Target: a mean nearest-neighbour distance of 1.8763 Å for SiC (zinc blende), with a tolerance of 0.0020 Å. We vary the strain along [111] under uniaxial stress and calculate each case with Tersoff in LAMMPS. Any run has to use one of -3, -1.5, 0, +1.5 and +3 %. Settings in between are not available.

The first run, at 0 %, gives 1.8711 Å. The value so far is too low. Since stretching a crystal usually moves its atoms apart, the next setting to try is +3 %, and it gives 1.8792 Å.

A straight line through the last two runs reaches the target at about +1.9 %. The nearest available setting is +1.5 %, and it gives 1.8751 Å. That lands within the tolerance around the target 1.8763 Å, and we stop.